The band gap of 12 crystals that contain tin is calculated one candidate at a time, with r2SCAN+rVV10 in VASP 6.6.1, until one comes within 0.100 eV of 0.685 eV. Earlier calculations give the following values of mean nearest-neighbour distance for the candidates.

| candidate | mean nearest-neighbour distance (Å) |
|---|---|
| SnPb (rock salt) | 3.1227 |
| Ba2TiSnO6 (Fm-3m) | 2.1665 |
| SnSe (NiAs type) | 3.0099 |
| CdSnSe2 (P-6m2) | 2.6678 |
| Si5Ge3Sn2C4 (R3m) | 2.0990 |
| Ga2Sn2Te5 (P-3m1) | 2.9092 |
| Sn8Te5S3 (Cm) | 2.7456 |
| Ge4Sn4SeS7 (P1) | 2.4848 |
| SnSe (P6_3mc) | 2.7341 |
| Li2MgSnS4 (Pc) | 2.4070 |
| TiSnSe4 (P-3m1) | 2.6338 |
| Sn3SO6 (Cmcm) | 1.8299 |

In selecting candidates, use was made of the observation that crystals that contain tin with a larger mean nearest-neighbour distance mostly have a smaller band gap, according to earlier results.

The first calculation, for Ba2TiSnO6, yields a band gap of 3.410 eV. The result lies above the target, so Ga2Sn2Te5, whose mean nearest-neighbour distance is larger at 2.9092 Å, is calculated next. It yields 0.000 eV. From the last two results, a linear estimate gives a mean nearest-neighbour distance of roughly 2.7600 Å. The nearest remaining candidate, Sn8Te5S3, has 2.7456 Å and gives 0.628 eV. Its value lies within the tolerance, and it is thus the crystal sought.